The question is which of 13 crystals of space group Pmmn that contain silicon reaches a volume per atom of 13.166 Å³ to within 0.100 Å³. Candidates are calculated one after another with MACE-MPA-0 in MACE 0.3.16. Already available for all candidates is the mean atomic mass, tabulated below.

| candidate | mean atomic mass (u) |
|---|---|
| PdSi | 67.3 |
| Ti2SiC | 34.0 |
| Pd4SiGe | 87.7 |
| HfTiSi2 | 70.6 |
| HfPd4Si | 105.4 |
| Pd4SiPb | 110.2 |
| Zr2SiC | 55.6 |
| HfNbSi2 | 81.9 |
| CoNiSi4 | 38.3 |
| HfTaSi2 | 103.9 |
| Hf2SiC | 99.3 |
| PtSi | 111.6 |
| SiGe2SnO8 | 35.0 |

Within crystals of space group Pmmn that contain silicon, the mean atomic mass and the volume per atom have so far tended to rise together, those with a higher mean atomic mass mostly having a larger volume per atom. This informs the selection. SiGe2SnO8 is calculated first, giving a volume per atom of 9.980 Å³. Since the value lies below the target, HfNbSi2 is chosen for its higher mean atomic mass of 81.9 u. Its result is 16.649 Å³. The last two results, taken on a straight line, point to a mean atomic mass of about 57.4 u. The next candidate is therefore Zr2SiC (55.6 u), giving 16.019 Å³. Too high. Moving to a lower mean atomic mass, the search takes CoNiSi4, whose mean atomic mass is 38.3 u, and obtains 13.154 Å³. The crystal sought has thus been found, and the search is complete.